The task is to find the strain along [111] under uniaxial stress at which BN (zinc blende) has a transverse strain of -0.3 %. A deviation of 0.1 % is allowed. Each run uses CHGNet 0.3.0 in the chgnet package. Settings in between cannot be run. The allowed settings are -3, -1.5, +1.5 and +3 %.

At -1.5 %, the first run gives 0.3 %.

So far the result is too high. Since a crystal that is stretched in one direction usually shrinks across it, we move to +3 %. The result is -0.6 %.

A straight line through the last two runs reaches the target at about +1.5 %. The nearest available setting is +1.5 %. It gives -0.3 %.

The value lies within the tolerance. We stop after three runs.